### Finding the biaxial strain in the (010) plane that gives HfTi3Si3Ge (Pm) the wanted mean nearest-neighbour distance

Here we search for the biaxial strain in the (010) plane that gives HfTi3Si3Ge (Pm) a mean nearest-neighbour distance of 2.513 Å, within 0.001 Å. Each run is a calculation with PET-OMAD-S in UPET. We can only run the calculations at the following settings: -1.6, -0.8, 0, +0.8 and +1.6 %. Values in between are not available.

For a start, we try -1.6 %, which gives 2.497 Å. Our result is too low, so we need to move the setting. We know that stretching a crystal usually moves its atoms apart. That points us to -0.8 %, which gives 2.506 Å. A straight line through the last two runs reaches the target at about -0.18 %. The nearest setting available is 0 %, and it gives 2.513 Å. That is close enough to the target of 2.513 Å, so the search stops here after three runs.